# AlInAsP (P3m1): finding the biaxial strain in the (0001) plane that gives the wanted maximum zone-centre phonon frequency without LO shift

This page records a search for the biaxial strain in the (0001) plane that brings the maximum zone-centre phonon frequency without LO shift of AlInAsP (P3m1) to 390.81 cm⁻¹ (tolerance 1.00 cm⁻¹), using PBE in VASP. Runs are possible at -2.4, -1.6, -0.8 and 0 % and at no other settings.

I began with 0 % and got 362.30 cm⁻¹. The next run uses −1.6 % and gives 381.39 cm⁻¹. I chose it because the first run, made at the extreme setting, gave a result that was too low, so only settings on one side were left.

A straight line through the last two runs reaches the target at about −2.39 %. The nearest setting available is −2.4 %, which gives 390.59 cm⁻¹. That is close enough to 390.81 cm⁻¹, so I ended the search here.